Calculations with PET-OMat-S in UPET 0.3.1 are used to identify the biaxial strain in the (10-10) plane that brings the mean nearest-neighbour distance of InP (wurtzite) to 2.549 Å, within 0.001 Å. The set of permitted settings comprises -2.4, -1.6, -0.8 and 0 % and nothing beyond these.

The first run, at 0 %, gives 2.578 Å. It is known that stretching a crystal usually moves its atoms apart. As the value at this stage is too high, the search proceeds to -0.8 %, which gives 2.569 Å.

A linear estimate based on the last two results places the target near -2.58 %. The run is therefore made at -2.4 %, the closest available setting, and yields 2.548 Å. This agrees with the target within the tolerance, so no further calculation is required.